## Tuning the volume per atom of CdSn2Pb3Te6 (Amm2) by biaxial strain in the (100) plane

Problem: find the biaxial strain in the (100) plane for which the volume per atom of CdSn2Pb3Te6 (Amm2) equals 33.3 Å³ within a tolerance of 0.1 Å³. Calculations use PBE in CP2K 2026.2. Consider only -3, -2, -1 and 0 %, since runs at any other setting are not possible here.

We begin at -3 % and obtain 32.1 Å³. With the value too low, the next setting is chosen on the side indicated by the fact that stretching a crystal usually gives it more volume. This is -1 %, and the result is 33.3 Å³. This meets the target of 33.3 Å³ within the tolerance. The search ends after two runs.